# How to find the biaxial strain in the (0001) plane that gives NaLi5P2 (P3m1) a wanted density

We want to find the biaxial strain in the (0001) plane at which NaLi5P2 (P3m1) has a density of 1.602 g/cm³, allowing 0.004 g/cm³ either way. Each run is a calculation with PET-OMAD-S in UPET 0.3.1. Runs are available at -2, -1, 0, +1 and +2 % and at no other settings.

We start at 0 % and get 1.566 g/cm³.

The value so far is too low. We know that stretching a crystal usually lowers its density, so the next setting to try is -2 %. It gives 1.610 g/cm³.

With the target between the runs at -2 % and 0 %, the natural next step is -1 %. There we obtain 1.588 g/cm³.

None of the available settings gives a result within the tolerance. The target of 1.602 g/cm³ falls between the results for -2 % and -1 %, which are neighbours. The closest is -2 %, with 1.610 g/cm³. Linear interpolation between the two results suggests the target would be met at about -1.6 %.